The aim is to find, among 15 crystals of space group P4/nmm, a crystal whose elastic constant C33 equals 168.4 GPa to within 9.0 GPa. Candidates are evaluated successively by PBE calculations with the unnamed plane-wave code.

For each candidate, the volume per atom has been determined in earlier calculations. These values are collected below.

| candidate | volume per atom (Å³) |
|---|---|
| HfTaN | 14.63 |
| LuHS | 14.47 |
| LaHS | 18.19 |
| NdHS | 16.56 |
| ZrSnTe | 24.70 |
| ZrHfN2 | 11.94 |
| NaLaSO | 20.16 |
| LaAgBiSb | 27.92 |
| InAlN2 | 10.98 |
| ZrCoP2 | 14.41 |
| SrClF | 20.41 |
| WSiAs | 15.68 |
| YInN2 | 13.96 |
| LaZnSbO | 21.76 |
| CaCdPF | 18.88 |

As earlier results for crystals of space group P4/nmm show, candidates whose volume per atom is larger usually have an elastic constant C33 that is lower. The search is steered by this trend.

The initial candidate, LaAgBiSb, returns an elastic constant C33 of 67.6 GPa.

The result being too low, the search proceeds to ZrSnTe, whose volume per atom of 24.70 Å³ is smaller. It returns 163.9 GPa.

This crystal is therefore the one sought, and the search ends after two runs.